At which biaxial strain in the (0001) plane does the in-plane stress of Na2BiSbO6 (R3) reach -2.21 GPa, within 0.20 GPa? Calculations with PET-OMat-S in UPET can answer this. Runs were possible at a fixed set of settings only. These were -1, -0.5, +0.5 and +1 %.

The search begins at -0.5 %, with a result of -1.15 GPa. The current value is too high. Here the physics helps, since more stretching needs more tensile stress. The next setting is therefore -1 %. It gives -2.34 GPa. That meets the target of -2.21 GPa, so the search is over. Between the runs, interpolation places the exact target of -2.21 GPa at around -0.945 %.